## A search for a target maximum zone-centre phonon frequency without LO shift of SrSiO3 (cubic perovskite) by adjusting the pressure

At which pressure does the maximum zone-centre phonon frequency without LO shift of SrSiO3 (cubic perovskite) come to 666.10 cm⁻¹, within 4.00 cm⁻¹? This is answered with calculations using r2SCAN+D4 in the unnamed plane-wave code. The choice is limited to 0, 5, 10 and 15 GPa, because runs were possible only at these settings.

At 0 GPa, the first calculation gives 642.45 cm⁻¹.

With the first run at the limit of the range and its value too low, only the settings on the far side were left to try. 5 GPa came next and gave 668.48 cm⁻¹.

This result, 668.48 cm⁻¹ at 5 GPa, lies close enough to 666.10 cm⁻¹, and the search stops here.

By interpolation between the runs, exactly 666.10 cm⁻¹ corresponds to about 4.54 GPa.